We searched for the thickness of a film with (10-10) faces that brought the ionisation energy of AlN (P6_3/mmc) to 4.579 eV, within 0.020 eV, using PBE+D3 calculations performed with GPAW. All crystal structures had been relaxed with PBE before these calculations. The grid of settings comprised 5.7, 8.6, 11.5 and 14.3 Å only.

The initial setting was 11.5 Å, giving 4.639 eV. As the first result lay above the target and its dependence on the setting was not yet known, the next run was made at 8.6 Å. This gave 4.755 eV.

The value had moved away from the target, so the search was reversed and continued at 14.3 Å, giving 4.579 eV. The result met the target of 4.579 eV within the tolerance, so no further runs were made.